To find the biaxial strain in its plane at which HfSeS (single layer) has a film height of 2.932 Å (within 0.004 Å), I ran PBEsol calculations in VASP. We can run the calculations at 0, +0.8, +1.6 and +2.4 % and at no other setting.

A first calculation at 0 % returns 3.011 Å.

The first result, taken at the outermost setting, exceeded the target. The search can only move one way from there, so +1.6 % followed, giving 2.957 Å.

A straight line through the last two runs reaches the target at about +2.34 %. The nearest available setting is +2.4 %, which gives 2.930 Å.

That result is within the tolerance of the target, which ends the search.